**Effect of biaxial strain in the (0001) plane on the strain normal to the plane of SiSn7 (P3m1)**

This search finds the biaxial strain in the (0001) plane that brings the strain normal to the plane of SiSn7 (P3m1) to −0.6 %, with a tolerance of 0.1 %. All runs were done with r2SCAN in VASP. Keep in mind that the calculations are available at -1.5, -0.75, +0.75 and +1.5 % and at no other settings.

A first calculation at +0.75 % returns −0.3 %. At this point the result is too high. It is known that a crystal that is stretched in a plane usually gets thinner across it. Following that, the next run uses +1.5 %, and the value there is −0.6 %. This falls inside the tolerance, so no further runs are needed. In total the search took two runs.